### Pressure needed to reach a target basal-plane Drude plasma energy in Re (hcp)

At which pressure does the basal-plane Drude plasma energy of Re (hcp) reach 7.28 eV, within 0.01 eV? This is answered here by calculations with PBEsol in the unnamed plane-wave code. The runs were limited to 0, 2.5, 5, 7.5 and 10 GPa, and any answer has to be chosen from among these settings.

We begin at 5 GPa, where the calculation gives 7.23 eV. This is too low, and with only one run it is not yet clear which way to go. A second run is therefore made at 2.5 GPa, giving 7.18 eV. A linear estimate from the last two results puts the target near 7.5 GPa. We run the closest available setting, 7.5 GPa, and obtain 7.28 eV. The value is within the tolerance, which completes the search after three runs.